In this example, runs with PBEsol in VASP 6.6.1 are made at different settings of biaxial strain in the (001) plane until the density of Cs2GeCl6 (Fm-3m) lies within 0.01 g/cm³ of 3.53 g/cm³. Calculations are available only at the following settings: -2.25, -1.5, -0.75 and 0 %.

The search starts at -1.5 %. The result there is 3.50 g/cm³.

The value so far is too low. Since stretching a crystal usually lowers its density, the next setting is -2.25 %, which gives 3.53 g/cm³. This meets the target of 3.53 g/cm³ within the tolerance. The search is complete.